### Exercise: the shear strain between [11-20] and [1-100] that gives NbN (WC type) a chosen mean nearest-neighbour distance

Find the shear strain between [11-20] and [1-100] at which NbN (WC type) has a mean nearest-neighbour distance of 2.2260 Å, within 0.0010 Å. The runs use PET-MAD-S 1.6 in UPET. We may compute the crystal at 0, +1.5, +3 and +4.5 % and at no other setting.

A first run at 0 % yields 2.2373 Å. An end setting was used first and its value is too high. Only one side is left to search, and +3 % comes next, with 2.2231 Å. Between 0 % and +3 % the result crosses the target, so the next setting is +1.5 %. It gives 2.2298 Å. Result: no setting found. The neighbours +1.5 % and +3 % bracket 2.2260 Å, both outside the tolerance, and +3 % comes closer, at 2.2231 Å. Interpolating linearly, 2.2260 Å would be reached at about +2.4 %.